Screening films with (11-20) faces for a target surface energy

One candidate at a time, PET-MAD-S 1.6 calculations in UPET give the surface energy of 16 films with (11-20) faces, until one reaches 1.45 J/m² within 0.10 J/m². Values of the mean nearest-neighbour distance, known from earlier calculations, are available for every candidate:

| candidate | crystal structure | film | mean nearest-neighbour distance (Å) |
|---|---|---|---|
| Si4GeC(11-20) | P3m1 | 3.6 Å | 2.03 |
| Sn2SeS(11-20) | R-3m | 8.4 Å | 2.67 |
| Al4CuPt(11-20) | R-3m | 8.2 Å | 2.46 |
| CaGa2GeTe(11-20) | P6_3mc | 8.5 Å | 2.63 |
| AlBSb2(11-20) | R3m | 4.0 Å | 2.30 |
| CuAuSnBi(11-20) | P3m1 | 4.4 Å | 2.59 |
| NbW2CN2(11-20) | P-6m2 | 4.3 Å | 2.09 |
| CsMgCl3(11-20) | P6_3/mmc | 14.9 Å | 2.68 |
| PtRh(11-20) | R-3m | 5.5 Å | 2.63 |
| ZnGeN2(11-20) | P3m1 | 8.0 Å | 1.84 |
| TaVC2(11-20) | R-3m | 7.7 Å | 2.06 |
| NbMoCN(11-20) | P6_3mc | 4.4 Å | 2.06 |
| CdPbSeS(11-20) | R3m | 6.1 Å | 2.58 |
| Zn2BeS3(11-20) | P3m1 | 5.5 Å | 2.16 |
| Hg3TeS2(11-20) | P3m1 | 8.8 Å | 2.54 |
| LiCl(11-20) | wurtzite | 5.9 Å | 2.30 |

Earlier results for films with (11-20) faces show that those with a larger mean nearest-neighbour distance mostly have a lower surface energy. The search uses this to choose the next candidate. The first candidate is NbW2CN2(11-20), with a surface energy of 3.16 J/m². With the value too high, Al4CuPt(11-20) follows, with a larger mean nearest-neighbour distance of 2.46 Å. It yields 1.45 J/m². The result is close enough to the target, and the search stops at this crystal.